### Which share of Ga replaced by Al gives GaN (zinc blende) the wanted bulk modulus

The question is at which share of Ga replaced by Al the bulk modulus of GaN (zinc blende) reaches 205.8 GPa, within 0.9 GPa. I answered it with r2SCAN calculations in VASP. The setup allows runs at 0, 25, 50, 75 and 100 % and at no other settings.

Starting at 100 % gives 212.4 GPa. With the first run at the limit of the range giving a value that was too high, every remaining setting lies on one side of it. Next in line was 50 %, which gave 201.3 GPa. A linear estimate through the last two runs gives about 70 %. 75 % is the nearest setting there, with 206.1 GPa. The result is within the tolerance. The search is finished after three runs.